This search determines the pressure that brings the volume per atom of Sr2ZrHfO6 (Fm-3m) to 13.51 Å³, within 0.07 Å³. Calculations use PET-OMAD-S+D3(BJ) and are performed in UPET. Runs are available only at the following settings: 0, 5, 10 and 15 GPa.

Run 1, at 0 GPa: 13.67 Å³. The current result is too high. It is known that pressure lowers the volume per atom. Accordingly, 5 GPa is chosen next. Result: 13.30 Å³. No available setting meets the tolerance. The target of 13.51 Å³ falls between the results for 0 GPa and 5 GPa, which are adjacent settings. Closest result: 13.67 Å³, with 0 GPa. A straight line between the two results gives the target at approximately 2.2 GPa.